# Screening crystals of three elements for a chosen value of density

I looked for a crystal among 16 crystals of three elements whose density is 6.411 g/cm³, allowing 0.300 g/cm³ either way, using revPBE in SIESTA on one candidate at a time.

For each candidate the table gives the known mean atomic mass.

| candidate | mean atomic mass (u) |
|---|---|
| TiVSi4 (Amm2) | 35 |
| Mg2CdPb (F-43m) | 92 |
| HfTaO4 (P-4m2) | 71 |
| ZrP2S6 (Fdd2) | 38 |
| TaNbN2 (P3m1) | 75 |
| BaTiO3 (Amm2) | 47 |
| TaTl3Se4 (I-43m) | 139 |
| Ta2WN3 (R32) | 98 |
| MgB2C2 (P-3m1) | 14 |
| TaInO4 (Cmcm) | 60 |
| GeSnPb2 (P3m1) | 151 |
| CdPbSe2 (R-3m) | 119 |
| GeSnO4 (Cmmm) | 43 |
| TaVC2 (P-3m1) | 64 |
| Ta3WO8 (Cmmm) | 71 |
| ZnSnAs2 (I-42d) | 83 |

Earlier results for crystals of three elements show that those with a higher mean atomic mass mostly have a higher density. I use this to guide the choice.

1. The first run, on TaNbN2, gives 9.394 g/cm³.
2. Too high, so I move to a lower mean atomic mass and pick ZrP2S6 (38 u). The result is 2.191 g/cm³.
3. Going by a straight line through the last two results, the target lies near a mean atomic mass of 60 u. The closest remaining candidate is TaInO4, at 60 u, which gives 6.329 g/cm³.

That matches the target of 6.411 g/cm³, so the search ends here after three runs.